To find out at which shear strain between [110] and [001] the mean nearest-neighbour distance of Ir (fcc) equals 2.7391 Å to within 0.0020 Å, a series of r2SCAN-L calculations was run in VASP. Only the settings 0, +1.5, +3 and +4.5 % were available for the runs.

The first run, at +1.5 %, gives 2.7253 Å. This value is lower than the target, and to find out which way to go a second run was made at +3 %, which gives 2.7109 Å. A straight line through the last two runs reaches the target at about +0.1 %, so the next run was made at the nearest available setting, 0 %, which gives 2.7399 Å. This is close enough to the target of 2.7391 Å, so the search ended after three runs.